Calculations with PET-OMat-S in UPET 0.3.1, performed for one candidate at a time, were used to find which of 11 point defects in crystals that contain aluminium has a substitution energy of 0.43 eV, within 0.10 eV. The change in volume per atom of each candidate, known from earlier calculations, is listed in the following table.

| candidate | crystal structure | defect | change in volume (%) |
|---|---|---|---|
| GaAl3N4 | P3m1 | Zn-doped, cell of 32 atoms | 0.624 |
| AlGa5As6 | P3m1 | Zn-doped, cell of 48 atoms | -0.196 |
| AlAuO2 | P6_3/mmc | Zn-doped, cell of 32 atoms | 1.236 |
| TiNbAl2Ru4 | P4/mmm | Ga-doped, cell of 32 atoms | 0.098 |
| AlIn2As3 | P3m1 | Ge-doped, cell of 48 atoms | 0.061 |
| AlFe3 | Fm-3m | Si-doped, cell of 32 atoms | -1.155 |
| TiAl4Cu | Cmmm | Fe-doped, cell of 24 atoms | -1.253 |
| Al3GaSb2AsP | Pm | Sn-doped, cell of 32 atoms | 0.186 |
| Li9Al4 | C2/m | Zn-doped, cell of 26 atoms | -0.352 |
| AlSb | zinc blende | Ge-doped, cell of 54 atoms | 0.133 |
| Al3CoNiPt | C2/m | Au-doped, cell of 24 atoms | 0.954 |

The choice of the next candidate was based on earlier results for point defects in crystals that contain aluminium, in which a larger change in volume per atom mostly accompanies a higher substitution energy. Starting with Zn-doped Li9Al4, we obtain a substitution energy of 0.05 eV. Being too low, the value calls for a larger change in volume per atom. For Zn-doped AlGa5As6, with -0.196 %, the result is 0.38 eV. Since its value matches the target of 0.43 eV within the tolerance, this crystal is the one that was looked for.